At which biaxial strain in the (001) plane does the strain normal to the plane of FeB (Pnma) reach 0.6 %, within 0.1 %? Calculations with PET-OMat-S in UPET 0.3.1 are used to find it. Only the settings -1.6, -0.8, +0.8 and +1.6 % are available for runs.

A first calculation at +1.6 % yields -1.1 %.

Because a crystal that is stretched in a plane usually gets thinner across it, a value that is too low calls for a move toward +0.8 %. That run gives -0.6 %.

The last two results, joined by a straight line, reach the target at about -1.12 %. At -0.8 %, the nearest available setting, the result is 0.6 %.

This matches the target within tolerance. Three runs in total.